The volume per atom of TiIr2WO8 (Cmm2) should come to 10.91 Å³, within 0.02 Å³. The biaxial strain in the (100) plane that achieves this is sought with PBEsol in VASP. At -1, -0.5, 0, +0.5 and +1 % a run is possible, and at no other setting.

At 0 %, the first result is 10.84 Å³. Because stretching a crystal usually gives it more volume, a value that is too low calls for a move toward +1 %. There the result is 11.01 Å³. A straight line through the last two runs reaches the target near +0.41 %. The nearest available setting is +0.5 %, which gives 10.92 Å³. Here the search ends, since the result is within the tolerance.